The goal is to find the pressure that gives HfSe2 (P4_2/nmc) a mean nearest-neighbour distance of 2.6837 Å, within 0.0006 Å. Calculations with revPBE in GPAW 26.7.0 are used for this. Results can be computed for 0, 0.5, 1, 1.5 and 2 GPa, but not for any other setting.

The first run, at 0 GPa, gives 2.6870 Å. So far the result is too high. Since pressure usually brings the atoms closer together, the next setting should be 0.5 GPa. The run with 0.5 GPa gives 2.6840 Å. This result is within the tolerance of the target. The search ends here.